### Minimum direct gap as a selection criterion for crystals that contain sulfur

The task is to find, among 12 crystals that contain sulfur, one with a minimum direct gap of 3.03 eV ± 0.07 eV. The candidates are calculated one after another with PBEsol0 in the unnamed plane-wave code. Before these calculations, the structures had been relaxed with a different method, PBE.

The following table gives the known mean atomic mass of every candidate.

| candidate | structure | mean atomic mass (u) |
|---|---|---|
| Zn3CdS4 | P3m1 | 54.60 |
| KBiS2 | R-3m | 78.05 |
| ZnCd2Se2S | I-4m2 | 80.03 |
| ZnPb2Se2S | I-4m2 | 111.63 |
| YAuS2 | P3m1 | 87.50 |
| ZnBe3Se3S | R3m | 45.17 |
| ZrSO | P4/nmm | 46.43 |
| ZnCd3Se3S | R3m | 83.95 |
| Mg2ZnSe2S | I-4m2 | 50.67 |
| Mg3ZnSe3S | R3m | 50.91 |
| ZnS | P6_3mc | 48.72 |
| ZnPb3Se3S | R3m | 119.49 |

For crystals that contain sulfur, earlier results suggest that a higher mean atomic mass usually comes with a smaller minimum direct gap, so the choice follows that trend.

The search begins with ZnS, and the result is 3.79 eV. A candidate with a higher mean atomic mass should bring the value down. The next one is KBiS2, whose mean atomic mass is 78.05 u, and it gives 3.01 eV. This crystal is the one sought, and the search ends.